## Screening crystals of 5 elements by band gap

There are 14 crystals of 5 elements to choose from. We want one with a band gap of 2.648 eV, give or take 0.100 eV. We calculate one candidate at a time with PBE in CP2K 2026.2. The crystal structures were relaxed with PBEsol before these calculations. For each candidate, the mean atomic mass is known in advance. The values are listed here.

| candidate | structure | mean atomic mass (u) |
|---|---|---|
| Na2SiSnCO7 | P2_1/m | 26.40 |
| BaSrHfSnO6 | P4_2/mmc | 61.81 |
| Sc2Al2GaInN6 | P1 | 34.37 |
| InSb2AsTe4Se2 | Imm2 | 110.16 |
| La3Y3TaNbS14 | P1 | 63.92 |
| AlGaIn2As2N2 | Fmm2 | 63.03 |
| BaZrNbPbO6 | P4/nmm | 62.47 |
| La2Al3Ga3Pd3Pt | P3m1 | 90.19 |
| YBiSbBrO4 | I4/mmm | 70.44 |
| SrCaNbSnO6 | P4mm | 43.53 |
| ZnCd5BiAsP2 | Amm2 | 97.33 |
| Y3ScSi6N8O6 | Cm | 28.68 |
| ZrHf5Ni3Pt3Ge6 | Pmm2 | 121.15 |
| CaAlPbBiO6 | F-43m | 57.92 |

For crystals of 5 elements, earlier results show that the mean atomic mass and the band gap mostly move in opposite ways. So a higher mean atomic mass points to a smaller band gap. I chose candidates with this in mind.

For Sc2Al2GaInN6, the first candidate, we get 2.042 eV. The value is too low, so the next crystal needs a lower mean atomic mass. We try Na2SiSnCO7 (26.40 u) and get 3.264 eV. The last two results give a linear estimate of about 30.42 u for the mean atomic mass. Among those left, Y3ScSi6N8O6 is nearest, at 28.68 u. It gives 2.665 eV. This is within the tolerance of the target. So this is the crystal we were looking for.